We want the biaxial strain in the (0001) plane that brings the Fermi velocity of TiTe2 (CdI2 type) to 3.944 ×10⁵ m/s, allowing 0.020 ×10⁵ m/s either way. Calculations with r2SCAN+rVV10 in VASP 6.6.1 settle this. The workflow supports runs at -2.4, -1.6, -0.8 and 0 % and at no other settings.

We start at −1.6 %, which gives 4.182 ×10⁵ m/s.

The value is too high. With a single run we cannot yet tell the direction, so the next run is at 0 %, which gives 3.950 ×10⁵ m/s. That is within the tolerance, so the search stops here.